The aim is to find the strain along [1-100] under uniaxial stress for which BaSi2 (P6/mmm) has a volume per atom of 25.596 Å³, with a tolerance of 0.006 Å³. Each run is a calculation with MACE-MPA-0 in MACE. Keep in mind that runs exist for -1, -0.5, 0, +0.5 and +1 % only.

We start at 0 %, which gives 25.651 Å³.

Given that the value is too high and that stretching a crystal usually gives it more volume, the appropriate next setting is -1 %. It yields 25.598 Å³.

This is within the tolerance, so the search stops here.